# A crystal with a chosen band gap from among crystals that contain gallium

Using VASP 6.6.1 with CAM-B3LYP, we calculate the band gap of 9 crystals that contain gallium, one at a time, until one reaches 5.0 eV within 0.1 eV. The crystal structures were relaxed beforehand with r2SCAN.

The table below gives the known mean atomic mass of every candidate.

| candidate | structure | mean atomic mass (u) |
|---|---|---|
| GaP | wurtzite | 50.3 |
| Ga3SbAsP | Cm | 72.8 |
| Al5Ga3Sb4As4 | Cm | 70.7 |
| GaAg2BiS4 | I-42m | 77.8 |
| Al5Ga3As4P4 | Cm | 48.0 |
| YGaIn2O6 | P-6m2 | 48.4 |
| ScGaAg2S4 | I-42m | 57.3 |
| ScGaIn2O6 | P-6m2 | 44.0 |
| AlGaIn2O6 | P-6m2 | 42.2 |

Earlier results for crystals that contain gallium show that those with a higher mean atomic mass mostly have a smaller band gap, which guides our choice among them.

1. Al5Ga3As4P4 comes first, and its band gap is 3.6 eV.
2. The value is too low, and AlGaIn2O6, having a lower mean atomic mass of 42.2 u, is therefore examined. It gives 6.7 eV.
3. Fitting a straight line to the last two results gives a mean atomic mass near 45.4 u. Running ScGaIn2O6, at 44.0 u, yields 6.6 eV.

After three runs, the search ends without a match. The results so far, together with the rule guiding the search, place the wanted mean atomic mass between 44.0 u and 48.0 u, but none of the untried candidates falls in that range. The closest result was that of Al5Ga3As4P4, at 3.6 eV.